**The share of Ta replaced by Mo required for a chosen volume per atom in TaNb (CsCl type)**

Our task is to locate the share of Ta replaced by Mo that brings the volume per atom of TaNb (CsCl type) to 16.637 Å³, within 0.060 Å³, by means of PBEsol calculations in GPAW 26.7.0. Runs may be carried out at 0, 33.3, 66.7 and 100 %, and at no other settings.

At 0 %, the initial run gives 17.560 Å³.
The first run was made at the extreme setting, and the value obtained is too high. Only settings on one side remain, so 66.7 % is taken next. It gives 16.649 Å³.
The result is within the tolerance, so the target of 16.637 Å³ is met and no further runs are needed.